MgAuSn (half-Heusler), mean nearest-neighbour distance. Want 2.761 Å, within 0.003 Å. Will scan pressure. PBE+D3(BJ) calculations in CP2K. Settings are limited to 0, 1.5, 3, 4.5 and 6 GPa. Other values cannot be run.

At 4.5 GPa the value is 2.749 Å. Value too low at this point. Pressure usually brings the atoms closer together, so we try 1.5 GPa next. The run gives 2.780 Å. A line through the last two points hits the target near 3.3 GPa. Closest option is 3 GPa. Got 2.763 Å. Close enough to 2.761 Å. Search done after three runs.